For Ta2O5 (Pmm2), the biaxial strain in the (001) plane is sought at which the band gap equals 2.10 eV, within 0.01 eV. Calculations with PBE, carried out in VASP, provide the answer. Only the settings -2, -1, 0, +1 and +2 % are accessible to calculation.

Starting at 0 %, one obtains 2.00 eV. The value falls short of the target. One run alone does not indicate the direction of change, so a further run follows at +1 %, giving 1.93 eV. Drawing a straight line through the two most recent results, one expects the target at roughly -1.4 %. At -1 %, the nearest setting to this, the value is 2.05 eV. A linear estimate from the last two results places the target near -1.8 %. The run is therefore made at -2 %, the closest setting available, and yields 2.10 eV. This value lies within the tolerance, so no further runs are needed.